The target is a volume per atom of 13.060 Å³ for BaSrTi2O6 (P4mm), with a tolerance of 0.020 Å³. The biaxial strain in the (001) plane is varied, and each setting is calculated with CHGNet 0.3.0 in the chgnet package. Only the values -1.5, 0, +1.5 and +3 % can be sampled in the calculations.

The first run, at 0 %, gives 12.912 Å³.

The last value was too low. It is known that stretching a crystal usually gives it more volume. This points to +1.5 % as the next setting. The run gave 13.050 Å³.

This meets the target of 13.060 Å³ within the tolerance. The search ends.